The aim is to find, among 13 crystals of space group I-4m2, one whose band gap is 1.507 eV to within 0.100 eV. Each candidate is calculated in turn with PBE, using FLEUR. The geometries come from an earlier relaxation with PBEsol. The following table gives the known mean atomic mass of each candidate.

```
candidate  mean atomic mass (u)
KNaHCl                       25
ErCoAgB2                     71
ZrGeO4                       38
CuAg2Sn                      99
ZnCd2Te3                    112
Al3As2P                      44
Ga2InN3                      49
ErCoCuB2                     62
TiMoN                        53
Ti2CO2                       28
TaAl2Ni                      73
GaB2PN2                      25
ErCoAuB2                     89
```

Earlier results for crystals of space group I-4m2 show that those with a higher mean atomic mass mostly have a smaller band gap, which helps choose where to look next. First up is TiMoN, with a band gap of 0.000 eV. Below the target. KNaHCl has a lower mean atomic mass, 25 u, and gives 3.756 eV. From a straight line through the last two results, the target lies at a mean atomic mass of about 42 u. The best match left is Al3As2P, with 44 u, and it gives 1.459 eV. This crystal meets the requirement, which finishes the search after three runs.